The task: find the biaxial strain in the (001) plane that gives Ga3Sb2As (I-4m2) a density of 5.326 g/cm³, within 0.010 g/cm³. We use PET-OMat-S+D3(BJ) in UPET. Only the settings -3, -1.5, 0, +1.5 and +3 % are available for a run, and the search stays within them.

The search begins at 0 %, which gives 5.451 g/cm³. At this point the value is too high. The next run uses +1.5 %, because stretching a crystal usually lowers its density, and it gives 5.368 g/cm³.

We continue in the same direction to +3 %, since the last step did not go far enough. The result is 5.296 g/cm³. The target of 5.326 g/cm³ lies between the results for +1.5 % and +3 %, two neighbouring settings, but neither result falls within the tolerance. The closest is +3 %, with 5.296 g/cm³. A straight line between the two results reaches the target at about +2.4 %.